To find out which biaxial strain in the (10-10) plane gives CaSb2O6 (P-31m) a density of 5.15 g/cm³, within 0.01 g/cm³, we carry out a series of PBEsol calculations in Quantum ESPRESSO. Calculations are available only at the following settings: 0, +0.8, +1.6 and +2.4 %.

A first calculation at 0 % yields 5.21 g/cm³. With the result too high, we can rely on a simple physical fact: stretching a crystal usually lowers its density. The setting that this suggests next is +0.8 %, and it gives 5.15 g/cm³. The result lies within the tolerance of the target value, so no further runs are needed.